Calculations with PBE, done in VASP 6.6.1, are used to find the biaxial strain in the (001) plane at which the in-plane stress of ZnGeN2 (Pna2_1) comes to 3.146 GPa, within a tolerance of 0.700 GPa. For reference, the available settings are -2, -1, +1 and +2 %, and no others.

The first run, at -1 %, gives -3.834 GPa.

A value that is too low calls for a change of setting, and more stretching needs more tensile stress. The next choice is +1 %, with a result of 3.533 GPa.

With this, the target of 3.146 GPa is reached within the tolerance, and no further runs are needed.